For SnPbO3 (cubic perovskite), the strain along [001] under uniaxial stress that gives a band gap of 2.06 eV, within 0.01 eV, is sought with rSCAN calculations in VASP. Structures were relaxed beforehand with PBEsol. Only the settings -2, -1, 0, +1 and +2 % are available for runs.

At -1 %, the result is 2.27 eV. The value exceeds the target, and the right direction is not yet clear. At +1 %, the result is 2.14 eV. A straight line through the last two runs reaches the target at about +2.2 %. The nearest available setting, +2 %, gives 2.06 eV. The result lies within tolerance, and the search is complete after three runs.